**Biaxial strain in the (001) plane as a control on the in-plane stress of ZnGa2CdCu2S6 (P1)**

This section traces a search for the biaxial strain in the (001) plane at which the in-plane stress of ZnGa2CdCu2S6 (P1) equals 2.56 GPa, within 0.30 GPa, based on r2SCAN+D3(BJ) calculations performed in the unnamed code. No settings other than -2.4, -1.2, +1.2 and +2.4 % were considered in the runs.

The first run, at −1.2 %, gives −1.95 GPa.

The current value is too low, and the physics offers a clear guide here: more stretching needs more tensile stress. Following this, the search turns to +1.2 %, where the value is 1.86 GPa.

The value approached the target but did not reach it. Moving on to +2.4 %, the result is 3.58 GPa.

It is not possible to reach 2.56 GPa within the tolerance with the available settings. The two neighbouring settings +1.2 % and +2.4 % give results on either side of it, the closer being +1.2 % at 1.86 GPa. Taking a straight line between them, the target would correspond to about +1.7 %.